**Searching films with (010) faces that contain oxygen for a given work function**

Which of these 14 films with (010) faces that contain oxygen has a work function of 5.317 eV? We accept anything within 0.090 eV and check candidates one by one with PBEsol calculations in Quantum ESPRESSO 7.5. From earlier calculations, we already know the mean nearest-neighbour distance of each candidate:

| candidate | crystal structure | film | mean nearest-neighbour distance (Å) |
|---|---|---|---|
| RuWO5(010) | Amm2 | 3.9 Å | 1.86 |
| Si2As2O(010) | Cmc2_1 | 9.5 Å | 1.94 |
| LiTaO3(010) | Cmcm | 3.8 Å | 1.88 |
| HfWO4(010) | Cmmm | 13.9 Å | 2.00 |
| Sr2CuO3(010) | Immm | 3.9 Å | 2.06 |
| RuWO4(010) | Cmmm | 13.7 Å | 1.95 |
| SrFeCuO3(010) | Amm2 | 5.9 Å | 1.95 |
| Ag3O4(010) | P2_1/c | 4.6 Å | 1.99 |
| TiO(010) | C2/m | 8.3 Å | 2.00 |
| TiVO4(010) | Cmmm | 13.0 Å | 1.86 |
| TaCrO4(010) | Cmmm | 13.1 Å | 1.94 |
| TiNbO4(010) | Pnc2 | 7.0 Å | 1.86 |
| MgZn2CdO4(010) | Amm2 | 3.9 Å | 1.94 |
| Hf2V2SeO7(010) | – | 13 Å, Se at the surface | 1.99 |

Earlier results give a useful rule for films with (010) faces that contain oxygen: where the mean nearest-neighbour distance is larger, the work function is mostly smaller. We let this guide the choice. The first candidate is Sr2CuO3(010), which gives 3.444 eV. This is below the target. The next crystal is RuWO4(010), whose mean nearest-neighbour distance of 1.95 Å is smaller. It gives 5.323 eV. So this crystal is the one we wanted, and we are done.